Which of 11 crystals of space group I-4 has a formation energy of -0.4850 eV/atom, within 0.1000 eV/atom? The candidates are calculated one by one with SevenNet-l3i5+D3(BJ) in SevenNet.

For all candidates, the mean atomic mass is available beforehand. The values are as follows.

```
candidate,mean atomic mass (u)
AlInCu2Se4,73.1
ZrHfSiGeO8,41.5
LaLuNb2O8,52.3
AlInCu2S4,49.6
GaIn4N5,59.9
Zr2SiGeO8,34.3
GaCu2BSe4,65.4
AlInCu2Te4,97.4
Hf2SiGeO8,48.8
ScSbO4,38.5
InCu2BSe4,71.1
```

The choice is guided by earlier results for crystals of space group I-4, in which those with a higher mean atomic mass mostly also have a higher formation energy.

The first crystal calculated is Hf2SiGeO8, with the result -2.9439 eV/atom.

The result lies below the target. Moving to a higher mean atomic mass, the next candidate is AlInCu2Se4, at 73.1 u, and it gives -0.4820 eV/atom.

Having reached the target after two runs, the search ends with this crystal.